A crystal with the wanted change in volume per atom among point defects in crystals that contain selenium

Here is the search for a change in volume per atom of 2.933 %, within 0.200 %, among 11 point defects in crystals that contain selenium. Each candidate was calculated in turn with PBEsol+D3 in SIESTA.

The table below collects the distance to the site's neighbours of the candidates from earlier calculations.

```
candidate    crystal structure                                              defect  mean distance to neighbours (Å)
ZnHgSe2                    R3m    14.3% Ga, −1% biaxial strain in the (0001) plane                             2.44
Hg8Se3S5                  P3m1                                              20% As                             2.55
Zn2Hg2SeS3                P3m1                          Sb-doped, cell of 32 atoms                             2.56
ZnCd3Se2S2                 R3m                                            12.5% Cl                             2.67
SnSeS                   P6_3mc  12.5% Sb, +1.6% biaxial strain in the (0001) plane                             2.77
MgCdSeS                    R3m                                            14.3% Br                             2.78
InCuSe2                  I-42d                          Hg-doped, cell of 32 atoms                             2.65
Zn3Cd5Se4S4                 Cm                                              20% Ga                             2.40
GaIn3Se2S2                  Pm                                              25% Br                             2.85
MgCdSe2                 P6_3mc                                              25% Br                             2.82
Bi2Te2Se                  P2/m                                             12.5% I                             3.31
```

Among point defects in crystals that contain selenium, a larger distance to the site's neighbours has mostly gone with a larger change in volume per atom in earlier results. That steered which candidate I picked next.

The first candidate was Zn3Cd5Se4S4 with 20% Ga, and its change in volume per atom came out as -1.690 %. With the result too low, MgCdSe2 with 25% Br came next because of its larger distance to the site's neighbours (2.82 Å). It gave 8.318 %. A straight line through the last two results puts the target at a distance to the site's neighbours of about 2.59 Å. Of the candidates left, Sb-doped Zn2Hg2SeS3 comes nearest (2.56 Å), and it gave -0.002 %. Drawing a straight line through the last two points suggests a distance to the site's neighbours of roughly 2.65 Å. The closest remaining candidate is Hg-doped InCuSe2, at 2.65 Å, which gave 3.031 %. That puts it within the tolerance, so I stopped the search with this crystal.